# Identification of a crystal with a prescribed maximum zone-centre phonon frequency without LO shift among crystals of three elements

To identify which of 13 crystals of three elements reaches a maximum zone-centre phonon frequency without LO shift of 912 cm⁻¹ within 20 cm⁻¹, the maximum zone-centre phonon frequency without LO shift is calculated candidate by candidate with PET-OMAD-S+D3(BJ) as implemented in UPET.

For all candidates the mean atomic mass is available beforehand, as given below.

```
candidate  structure  mean atomic mass (u)
YScCl6            R3                 43.32
WMoSe4          Pmmn                 99.28
MgZn5Te6        Pmm2                 93.07
Hf2GeN4       P2_1/m                 69.38
Mg2CdCl6        C2/m                 41.52
MgCd5S6         P3m1                 64.89
FeC5O5          C2/c                 17.81
MoTeSe            Cm                100.84
Al5As2P3        Imm2                 37.77
W2SeS3          Pmm2                 90.47
ZrSi5C6         P31m                 25.31
Ru4Si3Ge          R3                 70.15
ScGaP2          P3m1                 44.16
```

For crystals of three elements, it is known from earlier results that the maximum zone-centre phonon frequency without LO shift is mostly lower where the mean atomic mass is higher. This relation served as a guide in the search. The first crystal examined is FeC5O5, and its maximum zone-centre phonon frequency without LO shift is 2095 cm⁻¹. To lower the result, a crystal with a higher mean atomic mass is selected: W2SeS3 (90.47 u). Its calculation yields 429 cm⁻¹. A linear estimate from the two most recent results suggests a mean atomic mass of roughly 69.40 u. The closest candidate left is Hf2GeN4, at 69.38 u, which yields 890 cm⁻¹. The value is too low, and MgCd5S6, having a lower mean atomic mass of 64.89 u, is therefore examined. It gives 375 cm⁻¹. The rule of thumb is not borne out by MgCd5S6, whose result lies further from the target. Factors other than the mean atomic mass are evidently involved, and further candidates are calculated. To raise the result, a crystal with a lower mean atomic mass is selected: Al5As2P3 (37.77 u). Its calculation yields 447 cm⁻¹. This result is too low, so a crystal with a lower mean atomic mass is taken next: ZrSi5C6, with a mean atomic mass of 25.31 u. It gives 911 cm⁻¹. This crystal is therefore the one that was sought, and the search was concluded after six runs.